This search looks for an electron affinity of 3.1 eV, within 0.1 eV, among 9 films that contain aluminium. Each candidate is calculated in turn, using PBEsol+D3(BJ) in SIESTA 5.4.2. The crystal structures were relaxed with PBE before these calculations. Earlier calculations provide the band gap for all candidates, as listed here.

```
candidate,crystal structure,film,band gap (eV)
AlInAs2(11-20),R3m,8.4 Å,1.254
Al3GaAs3P(010),Cm,10.0 Å,0.805
AlN(10-10),wurtzite,10.8 Å,2.678
AlAs(110),zinc blende,12.2 Å,0.992
LiAlO2(11-20),R-3m,8.5 Å,3.574
Al2O3(0001),R-3c,4.4 Å,3.511
AlInHgO4(11-20),R3m,6.7 Å,1.044
AlInCdO4(11-20),R3m,6.7 Å,1.184
Al3Ga2Sb4As(11-20),R3m,4.3 Å,1.427
```

Among films that contain aluminium, a larger band gap mostly goes with a smaller electron affinity. Earlier results show this, and the search uses it.

Candidate 1 is AlInAs2(11-20), with a result of 3.9 eV. This is too high. So a crystal with a larger band gap is next: Al3Ga2Sb4As(11-20), with 1.427 eV. It gives 3.6 eV. Too high. We pick a candidate with a larger band gap, AlN(10-10) (2.678 eV). The result is 3.0 eV. This crystal is the match. The search took three runs.